To find the biaxial strain in the (010) plane that brings the mean nearest-neighbour distance of TiTaN2 (Imm2) to 2.1850 Å (within 0.0020 Å), a series of PBEsol calculations was run in SIESTA 5.4.2. Only the following settings can be checked: 0, +1, +2 and +3 %.

First, at 0 %: 2.1746 Å. At this stage the value is too low. Given that stretching a crystal usually moves its atoms apart, +1 % is the setting to try. It returns 2.1852 Å. The result meets the target (2.1850 Å) within tolerance. Search complete. For reference, interpolation gives about +0.98 % as the setting for exactly 2.1850 Å.